Selecting from crystals that contain caesium by minimum direct gap

Using SIESTA with LDA, candidates from 10 crystals that contain caesium are calculated one by one until one has a minimum direct gap of 0.64 eV within 0.10 eV.

Earlier calculations give the mean nearest-neighbour distance of each candidate:

```
candidate            structure  mean nearest-neighbour distance (Å)
CsNa2Bi                Heusler                               3.4538
Cs2RbTaS8                I-42m                               2.4103
Cs2Ge2Br3Cl3                Cm                               2.8043
Cs2RbTaO8                I-42m                               1.8594
CsNa2As                Heusler                               3.2641
CsAlO2                   Fd-3m                               2.1364
CsPbF3        cubic perovskite                               2.5634
CsNa2Sb                Heusler                               3.4000
CsNa2P                 Heusler                               3.2050
CsLiSe                  P4/nmm                               2.9114
```

Earlier results for crystals that contain caesium show that those with a larger mean nearest-neighbour distance mostly have a smaller minimum direct gap. This guides the choice. First up: CsAlO2, with a minimum direct gap of 4.64 eV. Too high. Turning to a larger mean nearest-neighbour distance, the next candidate is CsNa2Bi (3.4538 Å), which gives 0.16 eV. Linear estimate: a mean nearest-neighbour distance near 3.3127 Å. The closest remaining candidate is CsNa2As at 3.2641 Å, which yields 0.65 eV. The search ends here, after three runs: this crystal meets the target, 0.64 eV.